This section looks for the biaxial strain in the (001) plane that gives K2HfF6 (C2/c) a volume per atom of 14.54 Å³, allowing a tolerance of 0.03 Å³. The calculations were carried out with PET-OMAD-S in UPET. Only a fixed set of settings was available for the calculations, namely -1, 0, +1 and +2 %, so the answer has to be one of these.

Starting at 0 % gives a value of 14.20 Å³. It is known that stretching a crystal usually gives it more volume. As the result up to this point was too low, this pointed towards +1 %, which gave 14.39 Å³.

The last two runs, joined by a straight line, point to about +1.8 %. At +2 %, the closest setting to that, the value is 14.55 Å³. This is close enough to 14.54 Å³ to meet the tolerance, and so the search ended.